The aim was to find the thickness of a film with (010) faces at which the density of states near the Fermi level of VW3 (Cmmm) reached 1.00 states/eV per atom, within 0.03 states/eV per atom. This was determined by calculations with WC in FLEUR. Before these calculations, all structures had been relaxed using r2SCAN. Calculations could be carried out only at 4.4, 6.7, 8.9 and 11.1 Å.

Starting at 8.9 Å, the calculation returned 0.80 states/eV per atom.

Because the value was too low and the direction of change was not yet known, 4.4 Å was tried next, with a result of 1.30 states/eV per atom.

Next came 6.7 Å, between 4.4 Å and 8.9 Å, whose results lay on either side of the target. It gave 1.02 states/eV per atom.

This lay within the tolerance, and no further settings were tried.